Using PBE in Quantum ESPRESSO, we searched for the strain along [001] under uniaxial stress at which the density of NaLaW2O8 (I-4) equalled 6.269 g/cm³ within 0.005 g/cm³. Calculations were limited to the settings 0, +1, +2 and +3 %.

The search started with a run at 0 %, which gave 6.334 g/cm³.

Given a value that was too high, and given that stretching a crystal usually lowers its density, the search moved to +2 %. The calculation returned 6.269 g/cm³. With the result inside the tolerance around the target of 6.269 g/cm³, the search finished after two runs.